**Which value of the thickness of a film with (001) faces gives MgTa2O6 (P4_2/mnm) the wanted mean nearest-neighbour distance**

The aim was a mean nearest-neighbour distance of 1.8920 Å for MgTa2O6 (P4_2/mnm), within 0.0030 Å, by varying the thickness of a film with (001) faces. Calculations used MACE-MPA-0 in MACE 0.3.16. Only 4.6, 9.2, 13.8 and 18.4 Å are available as settings for the runs.

The run at 9.2 Å gives 1.9014 Å.

Since the result is too high, we tried 4.6 Å to see the trend. It gives 1.8924 Å. The search stops here, since the result matches 1.8920 Å within the tolerance.